# Finding the pressure that gives Al2PN (P3m1) a chosen mean nearest-neighbour distance

For Al2PN (P3m1), the question is which pressure gives a mean nearest-neighbour distance of 2.011 Å, with a tolerance of 0.002 Å. The runs use r2SCAN in VASP. Calculations are available only at 0, 2.5, 5 and 7.5 GPa.

The first run, at 0 GPa, gives 2.022 Å. The value found up to this point is too high. Pressure usually brings the atoms closer together, so the search moves to 5 GPa, where the result is 2.001 Å. Drawing a straight line through the last two results puts the target near 2.6 GPa. The run is made at 2.5 GPa, the nearest available setting, and gives 2.011 Å. This meets the target of 2.011 Å within the tolerance, which ends the search.